For K2SrNiN6O12 (Fm-3), the pressure is varied until the mean nearest-neighbour distance equals 1.497 Å within 0.001 Å. Each run is a PBEsol calculation in GPAW 26.7.0. Calculations can be carried out for 0, 1.5, 3 and 4.5 GPa only, and at no other setting.

The search starts at 1.5 GPa, which gives 1.508 Å.

The current value is too high. Since pressure usually brings the atoms closer together, the next run uses 4.5 GPa. It gives 1.497 Å. The target of 1.497 Å is met within tolerance, and the search stops here.